Which of 8 crystals of space group I4/mcm has a refractive index of 2.156, within 0.030? The refractive index is calculated one candidate at a time with PBE in VASP.

Earlier calculations give the minimum direct gap for each candidate. These values are listed below.

```
candidate	minimum direct gap (eV)
CaTiO3	2.26
GaBiO3	1.52
SrHfO3	4.12
SrTiO3	1.88
LuAlO3	4.05
PbTiO3	1.59
BaZrO3	3.12
KHF2	6.95
```

Among crystals of space group I4/mcm, earlier results link a larger minimum direct gap to a lower refractive index in most cases. We use this to choose.

A first calculation on CaTiO3 gives 2.518.

Too high. Next is LuAlO3, whose minimum direct gap is larger at 4.05 eV. The result is 2.079.

The result falls short of the target. We move to BaZrO3, with a smaller minimum direct gap of 3.12 eV, and get 2.207.

The search ends without a match. Based on the results so far and the search rule, the wanted crystal should have a minimum direct gap between 3.12 eV and 4.05 eV. No untried candidate falls in that range. The closest result was for BaZrO3, at 2.207.